Determination of the biaxial strain in the (001) plane at which Mg3TeC (Pm-3m) attains a given mean nearest-neighbour distance

The mean nearest-neighbour distance of Mg3TeC (Pm-3m) is to be brought to 2.377 Å, with a tolerance of 0.003 Å, by varying the biaxial strain in the (001) plane. All values are obtained from r2SCAN calculations in VASP. Only a limited set of settings is available for the calculations, namely -2.4, -1.2, 0, +1.2 and +2.4 %.

A first run is made at −1.2 %, and a value of 2.399 Å is obtained.

The next setting is fixed by the observation that stretching a crystal usually moves its atoms apart. As the present value is too high, the run is made at −2.4 %. It gives 2.379 Å. The result agrees with the target within the tolerance, so the search is stopped after two runs.